Finding the strain along [0001] under uniaxial stress at which TiSiC2 (R3m) reaches a target mean nearest-neighbour distance

Finding the strain along [0001] under uniaxial stress at which the mean nearest-neighbour distance of TiSiC2 (R3m) is 1.9555 Å, within 0.0007 Å, took several PET-OMat-S calculations in UPET 0.3.1, which I describe below. Runs are possible only at -2, -1, 0, +1 and +2 %, so that is the set of settings to choose from.

I started at 0 % and got 1.9476 Å. The value so far was too low, and since stretching a crystal usually moves its atoms apart, the next setting had to lie on the side that corrects this. I chose +2 %, which gave 1.9576 Å. I then tried +1 %, between 0 % and +2 %, since the target lies between the results at those two settings. The result was 1.9540 Å. No setting reached the target in the end. +1 % and +2 % are neighbours among the available settings, and 1.9555 Å lies between their results, yet neither result falls within the tolerance. The closer of the two is +1 %, with 1.9540 Å, and a straight line between them reaches the target at about +1.4 %.